For Zn2Al5Cu3 (Cm), runs with LDA in SIESTA 5.4.2 were used to locate the strain along [001] under uniaxial stress that gives a mean nearest-neighbour distance of 2.4603 Å ± 0.0007 Å. The search is restricted to the computed settings, namely -2.4, -1.2, 0, +1.2 and +2.4 %.

Starting at 0 %, the value obtained is 2.4514 Å. As stretching a crystal usually moves its atoms apart, and the value obtained so far was too low, the search continued with +2.4 %. The result was 2.4602 Å. This is within the tolerance, and the search ends here.